## Selecting from sheets that contain chlorine by work function

This search goes through 13 sheets that contain chlorine to find one with a work function of 5.680 eV within 0.070 eV. The calculations use rev-vdW-DF2 in VASP, one crystal at a time. The following table lists the mean nearest-neighbour distance of each candidate, taken from earlier calculations.

\begin{tabular}{lrr}
\hline
candidate & form & mean nearest-neighbour distance (Å) \\
\hline
YCl & 3 layers & 2.7638 \\
CoSnCl6 & single layer & 2.4199 \\
In2SbCl & 2 layers & 2.8232 \\
FeNiCl4 & single layer & 2.4069 \\
TiFeCl6 & single layer & 2.3737 \\
MnFeCl4 & 2 layers & 2.4791 \\
NbBiCl & single layer & 2.7070 \\
FeCl2 & 2 layers & 2.4494 \\
CuCl2 & 5 layers & 2.2859 \\
CdFeCl4 & single layer & 2.5064 \\
TiClO & single layer & 2.1277 \\
VClO & single layer & 2.0831 \\
FeClO & 2 layers & 2.0489 \\
\hline
\end{tabular}

Since earlier results for sheets that contain chlorine show that a larger mean nearest-neighbour distance mostly goes with a smaller work function, the mean nearest-neighbour distance serves as a guide in this search.

Starting with MnFeCl4, we obtain a work function of 5.775 eV.

Since the value is too high, the next candidate is CdFeCl4, with a larger mean nearest-neighbour distance of 2.5064 Å. Its result is 5.722 eV.

This crystal is the one sought, and the search ends with two runs in total.